At which strain along [001] under uniaxial stress does Sc2AlN3 (I4/mmm) have a Young's modulus of 385.55 GPa? A deviation of up to 2.00 GPa is accepted. The search uses PBEsol calculations run in Quantum ESPRESSO. Calculations can be performed at 0, +1.5, +3 and +4.5 % and at no other setting.

The first setting is +4.5 %. It yields 365.56 GPa.

Run 1 used the outermost setting. The value was below the target. Settings past this end do not exist. The search therefore continues inward with +1.5 %. This run gives 390.01 GPa.

Between +1.5 % and +4.5 % the result crosses the target. The run at +3 % falls in this interval. It yields 378.87 GPa.

The settings +1.5 % and +3 % are neighbours in the range. The target of 385.55 GPa lies between their results. Neither result is within the tolerance. The closer one is +1.5 %, with 390.01 GPa. A straight line between the two results reaches the target at about +2.1 %.